The aim is to find the strain along [11-20] under uniaxial stress at which ZnS (P6_3mc) has a transverse strain of 0.3 %, within 0.1 %. The runs use LDA in CP2K. The possible settings are -2, -1, +1 and +2 %. Values between them were not calculated.

The first run, at -2 %, gives 0.6 %. The last result was too high. In general, a crystal that is stretched in one direction usually shrinks across it. This led to +1 % as the next setting, with a result of -0.3 %. A straight line through the last two runs reaches the target at about -1.0 %. The nearest available setting is -1 %. It gives 0.3 %. This is within the tolerance, and the search ended.

The following table summarizes the runs. Their order is the order in which they were made.

| strain (%) | transverse strain (%) |
|---|---|
| -2 | 0.6 |
| 1 | -0.3 |
| -1 | 0.3 |